At which biaxial strain in the (0001) plane does the mean nearest-neighbour distance of WMoSe2S2 (P3m1) come to 2.4352 Å, within 0.0010 Å? PBE+D3(BJ) calculations in the unnamed plane-wave code were used to find out. The calculations could be set up at -2, -1, 0, +1 and +2 % and at no other settings.

The starting point was 0 %. The result was 2.4478 Å. It was known that stretching a crystal usually moves its atoms apart. As the current value was too high, the search moved to -2 %, which gave 2.4354 Å. The result met the target of 2.4352 Å within the tolerance, so no further runs were made.